Calculations with PBEsol, performed in VASP, are used to determine the biaxial strain in the (0001) plane at which the in-plane stress of WN (WC type) equals 14.3 GPa to within 2.0 GPa. Calculations are available only at the following settings: -3, -1.5, +1.5 and +3 %.

The search begins at +3 %, where the result is 18.4 GPa. So far the value is too high. It is known that more stretching needs more tensile stress. The search therefore moves to -1.5 %, and the result is -10.1 GPa. Between -1.5 % and +3 % the target must be crossed. The next calculation is accordingly placed at +1.5 % and gives 9.5 GPa. The search ends without a setting that satisfies the tolerance. Between the neighbouring settings +1.5 % and +3 % the result passes the target of 14.3 GPa, but neither is close enough. The best available is +3 %, at 18.4 GPa. Linear interpolation places the target at about +2.3 %.